The density of LiCl (rock salt) should come to 2.07 g/cm³, within 0.01 g/cm³. Calculations in the unnamed code with r2SCAN show at which biaxial strain in the (110) plane this happens. Runs are possible only at 0, +1.5, +3 and +4.5 %.

The first run, at 0 %, gives 2.11 g/cm³.

With the value too high, the search turns to +1.5 %, because stretching a crystal usually lowers its density. The run gives 2.06 g/cm³. The value falls within the tolerance. No further run is needed.